For AlN (wurtzite), the electron affinity depends on the thickness of a film with (11-20) faces. Runs with HSE03 in VASP find the thickness of a film with (11-20) faces that gives 2.656 eV, within 0.020 eV. These calculations start from structures relaxed with another method, PBE. The available settings are 4.7, 6.3, 7.8 and 9.4 Å. No other setting can be run.

The search starts at 6.3 Å. The result is 2.769 eV.

The value is too high. One run does not show the direction. A second run at 7.8 Å gives 2.658 eV.

The setting 7.8 Å gives 2.658 eV, which meets the target. The search used two runs.